Finding the pressure that gives ReMoN2O2 (Pc) the wanted lattice parameter c

Our question is this: which pressure brings the lattice parameter c of ReMoN2O2 (Pc) to 5.218 Å, to within 0.001 Å? To find out, we run calculations with PBE in SIESTA 5.4.2. For this question, the runs are limited to 0, 2, 4 and 6 GPa. Other settings cannot be computed here.

The first run, at 0 GPa, gives 5.239 Å. Our result is too high, so we need to move the setting. We know that pressure usually shortens the lattice parameters. That points us to 2 GPa, which gives 5.232 Å. A linear estimate based on the last two runs points to about 6.0 GPa. At 6 GPa, the nearest available setting, the result is 5.218 Å. Good, that lies within the tolerance of the target value. The search ends here.